Which of 11 crystals of space group C222_1 has a transverse speed of sound of 1.708 km/s, to within 0.100 km/s? We calculate the transverse speed of sound one candidate at a time with MACE-MPA-0 in MACE 0.3.16.

Earlier calculations give the mean nearest-neighbour distance for every candidate, as listed here.

```
candidate   mean nearest-neighbour distance (Å)
AlPO4                                     1.573
NaLiAl2Se4                                2.472
Na2ZnSiO4                                 1.858
Si3GeSnC5                                 1.946
Na2HgSiO4                                 1.889
SiO2                                      1.620
AlGaBP3                                   2.142
GePb3C2                                   2.402
AlGaBN3                                   1.714
GeSn3C2                                   2.294
NaLiAl2S4                                 2.336
```

For crystals of space group C222_1, earlier results suggest that as the mean nearest-neighbour distance rises, the transverse speed of sound tends to fall. That helps in choosing which candidate to try. The first candidate is GeSn3C2, and its transverse speed of sound comes out as 2.383 km/s. The result is above the target. Next is NaLiAl2Se4, with a larger mean nearest-neighbour distance of 2.472 Å, which gives 1.604 km/s. Linear estimation from the last two results points to a mean nearest-neighbour distance of about 2.448 Å. Next is GePb3C2, closest at 2.402 Å, giving 1.660 km/s. This crystal is the one we were looking for.